Finding a crystal of chosen Young's modulus among crystals that contain cadmium

The aim is to find, among 8 crystals that contain cadmium, one with a Young's modulus of 43.7 GPa, to within 2.0 GPa. The Young's modulus is calculated with optB88-vdW in SIESTA 5.4.2, one candidate at a time. Earlier calculations give the following volume per atom for each candidate.

```
candidate    structure  volume per atom (Å³)
ZnCd3O4          Pm-3m                 12.58
CdS        zinc blende                 26.06
CdO        zinc blende                 16.82
CdSe       zinc blende                 29.63
CdF2          fluorite                 13.57
CdCl2             R-3m                 25.06
CdTe       zinc blende                 36.13
CdS          rock salt                 20.90
```

Earlier results for crystals that contain cadmium show that those with a larger volume per atom mostly have a lower Young's modulus, which guides the choice.

A first calculation, for ZnCd3O4, gives 159.9 GPa. The last result is too high, so a crystal with a larger volume per atom comes next: CdSe, at 29.63 Å³. It gives 38.3 GPa. By a linear estimate, the target corresponds to a volume per atom of about 28.87 Å³. Of the remaining candidates, CdS (zinc blende) is closest at 26.06 Å³. Its result is 43.9 GPa. The search ends with this crystal, which meets the target after three runs.